### Screening crystals that contain oxygen for a given band gap

This section searches 15 crystals that contain oxygen for a band gap of 6.2 eV, with a tolerance of 0.3 eV. The band gap of each candidate is computed in turn with VASP at the HSE03 level. Before the calculations, the structures were relaxed using PBEsol. Known values of mean atomic mass for each candidate are given in the table.

| candidate | mean atomic mass (u) |
|---|---|
| Ba2TaRuO6 (P4/mmm) | 65 |
| TaSbO5 (Pmmm) | 55 |
| YVO4 (I4_1/amd) | 34 |
| SnSiO4 (Cmmm) | 35 |
| CuScO2 (R-3m) | 35 |
| LaOF (R-3m) | 58 |
| ScAl3O6 (R3) | 22 |
| VO2 (P4_2/mnm) | 28 |
| GeSnO4 (P2_1/c) | 43 |
| Sc2Si2O7 (C2/m) | 23 |
| Mg4ZnCdO6 (Cm) | 31 |
| Sr2HfTiO6 (P4/m) | 50 |
| PbTiO3 (cubic perovskite) | 61 |
| TiSnO4 (P-3m1) | 38 |
| Si2GeO6 (C2) | 25 |

For crystals that contain oxygen, earlier results indicate that the band gap is mostly smaller when the mean atomic mass is higher. This rule guided the next choice. The first calculation is for VO2 and gives 0.0 eV. Too low a value calls for a lower mean atomic mass. The next candidate, ScAl3O6 with 22 u, gives 6.9 eV. A straight line through the last two results puts the target at a mean atomic mass of about 23 u. Of the crystals left, Sc2Si2O7 comes nearest, at 23 u, and gives 6.1 eV. The result matches the target of 6.2 eV, so this is the crystal sought. The search took three runs.